Using VASP 6.6.1 with PBEsol, a series of runs is made to locate the pressure at which the elastic constant C11 of InTlSe2 (I4/mcm) matches 58.11 GPa to within 2.00 GPa. Calculations can be run only at the following settings: 0, 1.5, 3, 4.5 and 6 GPa.

A first calculation at 0 GPa returns 46.26 GPa. The first run was made at one end of the range of settings, and its value came out too low. Only settings on one side of it therefore remain, so 1.5 GPa was run next, giving 57.86 GPa. This is within tolerance of the target, so the search ends here.